At which pressure does the lattice parameter a of Si3Ge5 (P3m1) reach 3.960 Å, within 0.002 Å? Calculations with MACE-MPA-0 in MACE answer this. Only the values 0, 0.5, 1, 1.5 and 2 GPa can be sampled in the calculations.

At 1.5 GPa, the first run gives 3.943 Å.
The last value was too low. It is known that pressure usually shortens the lattice parameters. This points to 1 GPa as the next setting. The run gave 3.951 Å.
From a straight line through the last two points, the target lies at about 0.44 GPa. The run at 0.5 GPa gives 3.959 Å.
This result lies close enough to the target of 3.960 Å. The search stops after three runs.

The table below lists all runs in the order in which they were made.

\begin{tabular}{lr}
\hline
pressure (GPa) & a (Å) \\
\hline
1.5 & 3.943 \\
1 & 3.951 \\
0.5 & 3.959 \\
\hline
\end{tabular}